Which of these 13 crystals that contain tin reaches a longitudinal speed of sound of 7.344 km/s (within 0.200 km/s)? We check one candidate after another with SevenNet-0 calculations in SevenNet 0.13.0.

We start from the volume per atom of the candidates, which earlier calculations have already provided.

\begin{tabular}{lrr}
\hline
candidate & structure & volume per atom (Å³) \\
\hline
ZnSnTeSe & R3m & 28.466 \\
Al4SnO8 & C2/m & 10.882 \\
GeSn & wurtzite & 30.010 \\
SnPb6Te7 & R-3 & 35.059 \\
SnPb3S4 & Pm-3m & 26.522 \\
Si6GeSnC6 & R3m & 12.536 \\
SnO2 & P4\_2/mnm & 12.598 \\
MgAuSn & P6\_3mc & 22.874 \\
ZrHfSnO6 & P3m1 & 11.312 \\
Si3Ge2SnN8 & Pm & 12.297 \\
HfSiSn2O8 & P2 & 11.189 \\
Ge3Sn3N8 & P-6 & 14.906 \\
Zn3AlAg3Sn & Pm & 18.253 \\
\hline
\end{tabular}

To choose among the candidates, we lean on earlier results for crystals that contain tin. In those, a larger volume per atom mostly came with a lower longitudinal speed of sound. The first candidate, Zn3AlAg3Sn, gives 3.260 km/s. Since that falls short, we go for a smaller volume per atom. Al4SnO8, with a volume per atom of 10.882 Å³, gives 7.814 km/s. Drawing a straight line through the last two points, the target should be near a volume per atom of 11.643 Å³. We take ZrHfSnO6 (11.312 Å³), the nearest one left, and get 6.408 km/s. The result is below the target, so we move to a smaller volume per atom and try HfSiSn2O8, at 11.189 Å³. It gives 6.610 km/s. We stopped here without a match. Going by the results so far and the rule we searched with, the crystal we want should have a volume per atom between 10.882 Å³ and 11.189 Å³, but none of the untried candidates falls in that range. The closest we got was Al4SnO8, at 7.814 km/s.